Question: at which strain along [100] under uniaxial stress does the uniaxial stress of Sc7AlN8 (C2/m) come to -4.61 GPa, within 0.90 GPa? I answer it with PBEsol calculations in VASP. I have no settings other than -2.4, -1.2, +1.2 and +2.4 % to work with.

I begin with -2.4 % and get -9.64 GPa. I need to correct a value that is too low. Given that more stretching needs more tensile stress, the setting to try is -1.2 %. It yields -4.54 GPa. This is close enough to -4.61 GPa. The search ends after two runs. If interpolated between runs, -4.61 GPa falls at about -1.22 %.